# Searching crystals of space group Pm for a given minimum direct gap

One candidate at a time, PBEsol calculations in GPAW give the minimum direct gap of 12 crystals of space group Pm until one reaches 0.54 eV, within 0.10 eV. The crystal structures were relaxed beforehand with PBE.

The mean atomic mass is already known for every candidate:

| candidate | mean atomic mass (u) |
|---|---|
| Ta2NbVO10 | 48 |
| Mg2ZnCdO4 | 36 |
| Mg2ZnCdTe4 | 92 |
| Si5GeN8 | 23 |
| KNaH2S2 | 21 |
| YGaH2O4 | 28 |
| Mg2ZnCdS4 | 44 |
| TaVSe5 | 90 |
| CaZn3O4 | 38 |
| NbSbTe5 | 122 |
| GaInTeS | 86 |
| Mg2ZnCdSe4 | 68 |

Earlier results for crystals of space group Pm show that a higher mean atomic mass mostly goes with a smaller minimum direct gap. This guides the choice.

Starting with Si5GeN8 gives 4.03 eV. Too high. A crystal with a higher mean atomic mass comes next: NbSbTe5, at 122 u. It gives 0.55 eV. This is the crystal that was looked for.